At which thickness of a film with (111) faces does the density of states near the Fermi level of Rh (fcc) reach 1.841 states/eV per atom, within 0.020 states/eV per atom? I ran PW91 calculations in PySCF to find out. Before these calculations, the structures had been relaxed with PBEsol. The settings we could run are 4.4, 6.5, 8.7 and 10.9 Å. Nothing in between was computed.

The first calculation, at 6.5 Å, gives 1.644 states/eV per atom.

That's too low, and one run doesn't show which way to go, so the next is at 10.9 Å. It gives 1.536 states/eV per atom.

Wrong direction. Going to the other side, at 4.4 Å, gives 1.836 states/eV per atom.

Good enough. The search ends here, after three runs in total.